Calculations with HSE06@PBE in GPAW are made for one candidate after another, to find which of 9 crystals that contain fluorine has a band gap of 3.9 eV within 0.2 eV. The crystal structures had been relaxed beforehand with a different method, PBE.

For all candidates the mean atomic mass is known in advance, as listed here.

| candidate | structure | mean atomic mass (u) |
|---|---|---|
| CdPbF4 | R-3m | 65.93 |
| CdHOF | P6_3mc | 37.10 |
| SnClF | P4/nmm | 57.72 |
| Al4As3F3 | Cm | 38.97 |
| Cd2PbF6 | I4/mmm | 60.67 |
| CaClF | P6_3/mmc | 31.51 |
| AlPbH2O2F3 | P-1 | 36.13 |
| AlF3 | ReO3 type | 20.99 |
| KCaCO3F | P-6m2 | 22.60 |

For crystals that contain fluorine, previous results indicate that the band gap is mostly smaller where the mean atomic mass is higher. Candidates are chosen accordingly.

The calculation for KCaCO3F, the first candidate, gives a band gap of 6.1 eV.

As the value is above the target, Al4As3F3 is tried next, having a higher mean atomic mass (38.97 u). It yields 2.7 eV.

Drawing a straight line through the two latest results gives a mean atomic mass of about 33.19 u. CaClF, with 31.51 u, is closest among those left and yields 7.2 eV.

A straight line through the last two results puts the target at a mean atomic mass of about 36.98 u. Of the candidates left, CdHOF comes nearest (37.10 u), and it gives 3.8 eV.

This matches the target of 3.9 eV within the tolerance, so the search is complete.